## Which of the crystals that contain silicon has the density we need

Goal: find, among 10 crystals that contain silicon, a crystal whose density is 3.555 g/cm³ give or take 0.100 g/cm³. Method: SevenNet-l3i5, code: SevenNet, one crystal per run.

Each candidate's mean atomic mass is known in advance and given below.

<table>
<tr><th>candidate</th><th>structure</th><th>mean atomic mass (u)</th></tr>
<tr><td>CaSi2O5</td><td>C2/c</td><td>22.03</td></tr>
<tr><td>CrCo2Si</td><td>Heusler</td><td>49.49</td></tr>
<tr><td>Si2Ge2SnC</td><td>P3m1</td><td>55.36</td></tr>
<tr><td>MoSi2</td><td>I4/mmm</td><td>50.71</td></tr>
<tr><td>Si7Sn9</td><td>P3m1</td><td>79.06</td></tr>
<tr><td>Si5Ge7</td><td>P3m1</td><td>54.07</td></tr>
<tr><td>CdCu2SiTe4</td><td>Ama2</td><td>97.25</td></tr>
<tr><td>BaMg4Si3</td><td>P4/mmm</td><td>39.85</td></tr>
<tr><td>Si4GeSn</td><td>Imm2</td><td>50.61</td></tr>
<tr><td>CaSiO3</td><td>R-3c</td><td>23.23</td></tr>
</table>

Earlier results for crystals that contain silicon show that those with a higher mean atomic mass mostly have a higher density. We use this to guide the choice among the candidates.

We start with Si2Ge2SnC, which gives 4.679 g/cm³. Too high. The next candidate is CrCo2Si, with a lower mean atomic mass of 49.49 u, and it gives 7.348 g/cm³. The result for CrCo2Si moved away from the target, against the rule of thumb, so the mean atomic mass is not all that counts. We carry on with the search. To bring the value down we choose a lower mean atomic mass: CaSi2O5 has 22.03 u and gives 3.529 g/cm³. That is within the tolerance, so this is the crystal we were looking for.